### Screening crystals that contain rhodium for a target mean nearest-neighbour distance

Our task is to find, among 16 crystals that contain rhodium, a crystal whose mean nearest-neighbour distance is 2.294 Å, within 0.030 Å. Each candidate is calculated in turn with r2SCAN, using VASP.

The following table gives the mean atomic mass of all candidates, known before the search begins.

| candidate | structure | mean atomic mass (u) |
|---|---|---|
| AlAgRhRu | F-43m | 84.7 |
| K2NaRhF6 | Fm-3m | 31.8 |
| LiRh2As | Heusler | 71.9 |
| LaRhSn3 | I4mm | 119.6 |
| NbRh3 | Cu3Au type | 100.4 |
| ZnRh2O4 | spinel | 47.9 |
| ZrRh2Sn | Heusler | 103.9 |
| NiPt2Rh | P3m1 | 137.9 |
| Ti3NiRh2 | P-3m1 | 68.0 |
| NbRh | Pmma | 97.9 |
| RhRu7 | Amm2 | 101.3 |
| LaRh3B | Pm-3m | 91.7 |
| HfRhGe | P-62m | 118.0 |
| Al4NiCuRhRu | Pmm2 | 54.3 |
| HgRhPb4 | I422 | 188.7 |
| In6Rh | P4/mmm | 113.1 |

Among crystals that contain rhodium, a higher mean atomic mass has mostly gone together with a larger mean nearest-neighbour distance in earlier results, and this guides our choice.

1. Our first candidate, ZrRh2Sn, has a mean nearest-neighbour distance of 2.811 Å.
2. The value lies above the target. Moving to a lower mean atomic mass, we calculate K2NaRhF6, whose mean atomic mass is 31.8 u, and get 2.193 Å.
3. By a straight-line estimate, we want a mean atomic mass of about 43.6 u. The remaining candidate closest to this is ZnRh2O4, at 47.9 u, and it gives 2.011 Å.
4. The result for ZnRh2O4 moved away from the target, against the rule of thumb, so the mean atomic mass is not all that counts. We continue the search. We fall short of the target, so the next candidate is LaRh3B, with a higher mean atomic mass of 91.7 u. Its result is 2.306 Å.

This value is within the tolerance, so this crystal is the one we wanted.